At which pressure does the lattice parameter a of Ti2SiSnO8 (Pmmm) come to 2.94 Å, within 0.01 Å? This was determined from rigid-ion Morse calculations in LAMMPS. Within this study, runs can be made at 0, 4, 8 and 16 GPa and at no other setting.

Starting from 0 GPa, we obtain 2.98 Å. At this stage the result was too high. It is known that pressure usually shortens the lattice parameters, so 8 GPa was chosen next, giving 2.96 Å. A straight line through the last two runs reaches the target at about 16.0 GPa. The nearest available setting, 16 GPa, gives 2.94 Å. No further settings were tried, as this value falls within the tolerance. The search thus required three runs.